To identify the strain along [0001] under uniaxial stress giving a density of 7.761 g/cm³ (tolerance 0.004 g/cm³) for Hg2TeSe (R3m), we performed PBE+D3 calculations in SIESTA 5.4.2 at several settings. Runs are available at -2, -1, 0, +1 and +2 % and at no other settings.

The initial setting of 0 % results in 7.771 g/cm³.

Given that stretching a crystal usually lowers its density, and that the value found so far is too high, the search continues at +2 %. The result there is 7.732 g/cm³.

As the target falls between the results for 0 % and +2 %, the next run was placed at +1 %. The value obtained is 7.753 g/cm³.

No available setting meets the tolerance. The target, 7.761 g/cm³, lies between the results for the neighbouring settings 0 % and +1 %, of which +1 % comes closer, at 7.753 g/cm³. Interpolating linearly between them places the target at approximately +0.6 %.